To find a crystal among 11 crystals that contain zinc whose minimum direct gap equals 1.45 eV within 0.05 eV, we calculated the minimum direct gap candidate by candidate using WC in PySCF 2.15.1. The crystal structures used in these calculations had been relaxed beforehand with r2SCAN. For all candidates, the mean atomic mass is available in advance and is summarized below.

| candidate | mean atomic mass (u) |
|---|---|
| LiZnP (half-Heusler) | 34.43 |
| CsZnCl3 (cubic perovskite) | 60.93 |
| ZnHgS2 (P6_3mc) | 82.52 |
| Zn2PbTe2Se (Cm) | 112.02 |
| ZnSe (zinc blende) | 72.18 |
| ZnPbO2 (P4mm) | 76.14 |
| ZnAlInTe2S2 (C2) | 75.21 |
| ZnS (zinc blende) | 48.72 |
| ZnS (P6_3mc) | 48.72 |
| ZnS (NiAs type) | 48.72 |
| ZnTe (zinc blende) | 96.49 |

Earlier results for crystals that contain zinc link a higher mean atomic mass to a smaller minimum direct gap in most cases, and this tendency served as a guide in choosing among them.

The first candidate, ZnS (zinc blende), gives a minimum direct gap of 1.95 eV. This is above the target, so we turned to a crystal with a higher mean atomic mass, namely ZnSe (72.18 u), which gives 1.12 eV. Going by a linear estimate through the last two results, the target lies at a mean atomic mass near 62.85 u. Among the remaining crystals, CsZnCl3 is closest with 60.93 u, and it gives 1.44 eV. This crystal is therefore the one sought, and the search ended after three runs.